The volume per atom of Ti5S8 (C2/m) is to reach 17.80 Å³, within 0.05 Å³, by a suitable choice of biaxial strain in the (001) plane. Calculations with r2SCAN in GPAW find it. Only the settings -1.2, 0, +1.2 and +2.4 % can be used for runs.

The first run, at 0 %, gives 18.14 Å³.

With the value too high and given that stretching a crystal usually gives it more volume, the search moves to -1.2 %. Result: 17.82 Å³. Within tolerance at -1.2 %, with 17.82 Å³. Total: two runs.